Using PBE in GPAW, the in-plane stress of BaZrFe4P4 (C2/m) is calculated at several values of the biaxial strain in the (100) plane until it comes to -1.089 GPa, within 0.020 GPa. Only the following settings can be run: -1.6, -0.8, +0.8 and +1.6 %.

Starting at +1.6 %, the value comes out as 4.111 GPa. The value so far is too high. Since more stretching needs more tensile stress, the next setting should lie on the side that corrects this, so the next run uses +0.8 %. It gives 2.055 GPa. A straight line through the last two runs reaches the target at about -0.42 %. The nearest available setting is -0.8 %, which gives -1.049 GPa. The value came closer but is still short of the target, so we continue to -1.6 % and get -1.093 GPa. That is close enough to the target -1.089 GPa, and the search ends after four runs.